Target: a mean nearest-neighbour distance of 2.2967 Å for Zr7HfN8 (C2/m), to within 0.0030 Å, by varying the share of N replaced by C. Calculations were done with PBE in SIESTA 5.4.2. Only 0, 37.5, 62.5, 75 and 100 % can be used as settings for the runs.

Starting at 75 %, we obtain 2.3224 Å.

Too high, but a single run gives no direction, so we added a run at 62.5 %. It gives 2.3156 Å.

From the last two runs, a linear estimate gives roughly 28 %. The run at 37.5 %, the closest available, yields 2.2975 Å.

Close enough to 2.2967 Å, so the search is complete.